# The biaxial strain in the (001) plane at which ZnCoO2 (Cm) reaches a given density

To find the biaxial strain in the (001) plane at which ZnCoO2 (Cm) has a density of 5.607 g/cm³ (within 0.008 g/cm³), calculations were run with rigid-ion Morse using LAMMPS. The settings covered by the runs are -3, -2, -1 and 0 %. No other settings can be checked with this data.

The search starts at 0 %, where the result is 5.500 g/cm³. We know that stretching a crystal usually lowers its density. With the value so far too low, the next run is placed at -2 %. It gives 5.602 g/cm³. This is within the tolerance, and the search ends after two runs.